# Reaching a target lattice parameter a in Al4CO4 (Cmc2_1) by varying the share of Al replaced by Pb

At which share of Al replaced by Pb does the lattice parameter a of Al4CO4 (Cmc2_1) come to 5.7825 Å, within 0.0040 Å? This is determined here by calculations with r2SCAN+rVV10, carried out in the unnamed plane-wave code. Only the settings 0, 3.12, 6.25 and 12.5 % were available for the runs.

At 0 %, the first calculation gives a value of 5.7368 Å. The opening run sat at one end of the available settings, and the value it produced was too low. The remaining candidates all lie on one side, so 3.12 % comes next. Its result is 5.7747 Å. Moving on in the same direction, the next run at 6.25 % yields 5.7958 Å, as the previous step was not large enough. Both neighbouring settings, 3.12 % and 6.25 %, miss the tolerance, although the target of 5.7825 Å lies between their results. The search therefore reports 3.12 % as the closest, with 5.7747 Å. Interpolating linearly between the two results gives an estimate of about 4.3 %.